# Searching crystals that contain sulfur for a target density

To find which of 9 crystals that contain sulfur reaches a density of 4.781 g/cm³ within 0.100 g/cm³, the candidates are calculated one after another with GPAW at the PBE+D3(BJ) level.

For all candidates the mean atomic mass is available in advance, as the following table shows.

| candidate | structure | mean atomic mass (u) |
|---|---|---|
| TiPtS4 | P2/m | 61.9 |
| CuPS2 | Pnma | 39.7 |
| Ga4Tl4Se5S3 | P3m1 | 99.2 |
| TiS3 | P2_1/m | 36.0 |
| NbWSe2S2 | Pm | 83.1 |
| WTeS | P6_3mc | 114.5 |
| ZrHf3Se4S4 | P3m1 | 89.2 |
| Al2Ga2In4Se5S3 | Pm | 71.5 |
| GaCuSeS | P3m1 | 61.1 |

Among crystals that contain sulfur, earlier results indicate that a higher mean atomic mass mostly goes together with a higher density, which served as a guide in selecting the next candidate. TiPtS4 is taken as the first candidate and yields 5.656 g/cm³. The value lies above the target, which points to a candidate whose mean atomic mass is lower. For CuPS2, with 39.7 u, the result is 3.754 g/cm³. A straight line through the last two results puts the target at a mean atomic mass of about 51.7 u. Of the remaining candidates, GaCuSeS comes nearest with 61.1 u, and it gives 4.781 g/cm³. As this result meets the target within the tolerance, this crystal is the one being looked for, and the search was complete after three runs.